## Finding the biaxial strain in the (0001) plane that gives La2ScAlO6 (R-3) a chosen strain normal to the plane

Using PBEsol in Quantum ESPRESSO, I searched for the biaxial strain in the (0001) plane at which La2ScAlO6 (R-3) has a strain normal to the plane of 0.94 %, with a tolerance of 0.10 %. It should be said that runs could only be carried out at -1.6, -0.8, +0.8 and +1.6 %, and no intermediate settings were considered.

A first run was made at -1.6 %, and the result is 1.17 %. It is known that a crystal that is stretched in a plane usually gets thinner across it. As the result up to this point was too high, this pointed towards -0.8 %, which gave 0.57 %. Although 0.94 % falls between the results for the adjacent settings -1.6 % and -0.8 %, neither result is within the tolerance, so no suitable setting was found. The best available is -1.6 %, which gives 1.17 %. A linear estimate between the two places the target at about -1.29 %.